In this example we wanted to know at which pressure the mean nearest-neighbour distance of CoSbS3 (P4mm) reached 2.2471 Å, within 0.0020 Å. We answered this with PET-MAD-S 1.6 calculations in UPET. We restricted ourselves to 0, 2.5, 5 and 7.5 GPa, because no calculations could be carried out at any other setting.

Our first run was at 0 GPa. It gave 2.2744 Å. We were too high at this stage. Since pressure usually brings the atoms closer together, we moved to 5 GPa, on the side that should correct this. That run gave 2.2466 Å. This met the target of 2.2471 Å within the tolerance, so we stopped. If we interpolated between our runs, exactly 2.2471 Å would come at about 4.91 GPa.